We determine the strain along [010] under uniaxial stress at which Pt2SiGe (Pmc2_1) has a uniaxial stress of 1.7 GPa. The tolerance is 0.2 GPa. Calculations use MACE-MPA-0 as implemented in MACE. Calculations are available only at -1.5, -0.75, +0.75 and +1.5 %.

Our first run uses −0.75 % and returns −1.0 GPa.

The current result is too low. It is known that more stretching needs more tensile stress. This points to +1.5 %, which yields 2.1 GPa.

The results at −0.75 % and +1.5 % bracket the target. The next run uses +0.75 %, between the two. This yields 1.1 GPa.

The target of 1.7 GPa lies between the results for +0.75 % and +1.5 %. These are neighbouring settings. Neither result lies within the tolerance. The closest is +1.5 %, with 2.1 GPa. Linear interpolation reaches the target at about +1.20 %.